Adjusting the volume per atom of NbInS4 (R-3m) by pressure

The question for NbInS4 (R-3m) is at which pressure its volume per atom reaches 17.903 Å³, within 0.200 Å³. We answer it with PBEsol calculations in VASP. It is worth keeping in mind that the runs are limited to a fixed set of settings, namely 0, 5, 10 and 20 GPa.

We start at 0 GPa and obtain 19.782 Å³.

As pressure lowers the volume per atom, and the present value is too high, the search moves towards 5 GPa. With this setting we obtain 18.726 Å³.

A linear estimate based on the last two runs places the target at roughly 8.9 GPa. At 10 GPa, the closest setting we can use, the result is 17.892 Å³.

At 10 GPa the result is 17.892 Å³, which meets the target of 17.903 Å³ after three runs.